**Selecting one of the crystals that contain arsenic by its effective electron mass**

The question here is which of 12 crystals that contain arsenic has an effective electron mass of 0.36 mₑ, to within 0.01 mₑ. I calculated the effective electron mass of the candidates one after another with PBE, using GPAW.

The minimum direct gap of every candidate is known from earlier calculations and is given in the following table.

```
candidate   structure  minimum direct gap (eV)
AlIn2As2P        P3m1                      0.3
NbTl6AsSe8      P-43m                      1.1
Al4SbAs3         Pmm2                      0.9
Li6BiAs        P4/mmm                      0.6
GaAl3As4           Pm                      1.1
AlGaInAs3        Imm2                      0.3
GaAl3As4        P-43m                      1.2
CsAsH2O4       P2_1/m                      3.9
CsCa4AsO3       P-6m2                      1.8
Al2GaSbAs2         Cm                      0.7
GeAs2S4          Pnma                      0.9
Al2GaSb2As      I-4m2                      0.4
```

I chose candidates using a trend seen in earlier results for crystals that contain arsenic: those with a larger minimum direct gap mostly also have a larger effective electron mass. I started the search with GeAs2S4, whose effective electron mass came out as 0.29 mₑ. That is too low. Moving to a larger minimum direct gap, I calculated GaAl3As4 (P-43m), whose minimum direct gap is 1.2 eV, and found 0.14 mₑ. With GaAl3As4 (P-43m), the value went the wrong way, despite the rule of thumb. I conclude that the minimum direct gap is not all that counts, and I continued with the remaining candidates. With the result too low, I selected CsCa4AsO3, which has a larger minimum direct gap of 1.8 eV. It yielded 0.36 mₑ. This matches the target of 0.36 mₑ within the tolerance, so the search ended here after three runs.